Among 11 crystals of space group Cm, a crystal with a formation energy of -0.3328 eV/atom, to within 0.0400 eV/atom, was sought. Candidates were calculated one after another with rev-vdW-DF2, using VASP.

The candidates are listed below together with their mean atomic mass, which was known in advance.

| candidate | mean atomic mass (u) |
|---|---|
| CdPbSe2 | 119.4 |
| Ti2Sn3Se5S5 | 67.1 |
| TaNbS4 | 67.0 |
| MgGeO2 | 32.2 |
| HgPbSe2 | 141.4 |
| Ga4Te5Se | 99.6 |
| Pt3GeO4 | 90.2 |
| ZnPbSe2 | 107.6 |
| Ge6Sn2Se7S | 78.6 |
| MnNiI2Cl2 | 73.1 |
| Sn8TeO7 | 74.3 |

Earlier work on crystals of space group Cm had shown a general tendency for a higher mean atomic mass to accompany a higher formation energy, and the search followed this tendency.

1. Starting with Ga4Te5Se, the calculation gave -0.1805 eV/atom.
2. To lower the result, a candidate with a lower mean atomic mass was selected, namely Pt3GeO4 (90.2 u). It gave -0.2493 eV/atom.
3. By a linear estimate from the two latest results, the target corresponds to a mean atomic mass of about 78.8 u. The closest remaining candidate, Ge6Sn2Se7S at 78.6 u, yielded -0.3173 eV/atom.

This result identified the crystal that had been sought, after three runs.